**A screen of crystals of space group P222_1 for a target band gap**

Using r2SCAN in GPAW 26.7.0, we went through 8 crystals of space group P222_1 one candidate at a time, looking for one with a band gap of 1.85 eV, within 0.07 eV. The mean atomic mass of each candidate is already available, as the following table shows.

```
candidate   mean atomic mass (u)
HfSi2GeO8                  36.27
InTlCu2Se4                 95.27
AlGa2InSb4                 96.04
CdHgAs4                   102.11
AuPdSn4Bi4                161.41
MgCdGe2As4                 72.71
TiSnS4                     49.14
CdHgSeS                   106.01
```

In earlier results for crystals of space group P222_1, candidates with a higher mean atomic mass mostly had a smaller band gap, so we let the mean atomic mass steer the search.

For CdHgAs4, the first candidate, we obtain 0.00 eV. Being below the target, this calls for a candidate with a lower mean atomic mass. TiSnS4, at 49.14 u, gives 1.85 eV. This is close enough to 1.85 eV to satisfy the tolerance, and we take this crystal as the result.